### A search over thickness of a film with (100) faces for a chosen mean nearest-neighbour distance of CuSbS2 (Pnma)

This search concerned the thickness of a film with (100) faces needed for CuSbS2 (Pnma) to reach a mean nearest-neighbour distance of 2.3370 Å, within 0.0004 Å. The mean nearest-neighbour distance was calculated with r2SCAN, using the unnamed code. Runs were possible at 6, 9, 12 and 15 Å and at no intermediate or further settings.

The first run, at 9 Å, gave 2.3381 Å. Too high a value had been obtained, and with only one run the direction was unclear. At 15 Å, the second run gave 2.3354 Å. The runs at 9 Å and 15 Å lay on either side of the target, so 12 Å was tried next. The result was 2.3370 Å. That value was close enough to 2.3370 Å, and no further runs were made. In total the search took three runs.